For CsBrF (I4/mmm), the question was which biaxial strain in the (001) plane would bring the in-plane stress to 0.48 GPa, within 0.05 GPa. Runs with PET-OMAD-S in UPET 0.3.1 were made to settle it. Only -1.5, -0.75, +0.75 and +1.5 % were open to calculation, so the answer had to be chosen from among these values.

Starting at −0.75 %, we found −0.29 GPa. At this stage the value was too low. It is known that more stretching needs more tensile stress. The search therefore continued with +0.75 %, and the result was 0.25 GPa. Drawing a straight line through the last two results, we estimated the target at about +1.39 %. We ran at +1.5 %, the nearest available setting, and obtained 0.45 GPa. With the result inside the tolerance around the target of 0.48 GPa, the search finished after three runs.